Among 13 crystals that contain sodium, which one reaches a Young's modulus of 212.03 GPa, to within 8.00 GPa? Candidates are calculated one by one with SevenNet-0 in SevenNet.

Earlier calculations already give the volume per atom for every candidate. These values are collected in the following table.

```
candidate,structure,volume per atom (Å³)
NaLaHf2O6,P4/mmm,13.859
NaCu3O2,R-3m,14.685
NaLaZr2O6,P4/mmm,14.400
Na4GeO3,Cc,15.613
Na2TaNbO6,R3,12.391
Na2CuW2O8,P-1,12.865
Na5CuSb2,R-3m,26.417
Ba2NaRuO6,Fm-3m,14.609
NaSbSe2,R-3m,26.614
Na2TaNbO6,P4/mmm,12.757
Na3AuO,Pm-3m,19.971
NaPbO2,P4/mmm,14.175
NaLaTi2O6,P4/mmm,11.969
```

For crystals that contain sodium, those whose volume per atom is larger have mostly had a Young's modulus that is lower, according to earlier results. That guides which candidate comes next. The calculation for Na4GeO3, the first candidate, gives 46.78 GPa. Since the value is too low, a smaller volume per atom is needed. NaLaTi2O6 has 11.969 Å³ and gives 215.83 GPa. That matches the target of 212.03 GPa, and the search stops after two runs.